Goal: a change in volume per atom of −1.53 %, within 0.20 %, among 9 point defects in crystals that contain tellurium. Method PBE+D3(BJ), program GPAW 26.7.0, one crystal per run.

From earlier calculations, distance to the site's neighbours is already available for each candidate:

| candidate | crystal structure | defect | mean distance to neighbours (Å) |
|---|---|---|---|
| WMo3TeS7 | P3m1 | Sb-doped, cell of 36 atoms | 2.815 |
| In4TeSe2S | P3m1 | N-doped, cell of 32 atoms | 2.165 |
| W3MoTe4Se4 | Pmm2 | Bi-doped, cell of 24 atoms | 2.865 |
| Ga3Te2Se | C2/m | Ge-doped, cell of 36 atoms | 2.618 |
| Ga4TeSe2S | P3m1 | Zn-doped, cell of 32 atoms | 2.446 |
| Bi2Te2Se | P2/m | 12.5% I | 3.331 |
| Ga3InTe4 | P3m1 | 25% Cl | 2.592 |
| In2Sb2Te5Se | Cm | 20% Bi | 3.094 |
| ZrHfTeSe3 | Pm | Nb-doped, cell of 24 atoms | 2.650 |

Guide for the search: in earlier results for point defects in crystals that contain tellurium, change in volume per atom mostly rises with distance to the site's neighbours, a larger distance to the site's neighbours going with a larger change in volume per atom.

First candidate: Sb-doped WMo3TeS7. Change in volume per atom: 2.06 %. Too high, so the search moves to a smaller distance to the site's neighbours. N-doped In4TeSe2S, with 2.165 Å, gives −3.05 %. Linear estimate: distance to the site's neighbours about 2.358 Å. Closest remaining candidate Zn-doped Ga4TeSe2S (2.446 Å): −1.49 %. This is the crystal sought. Search closed.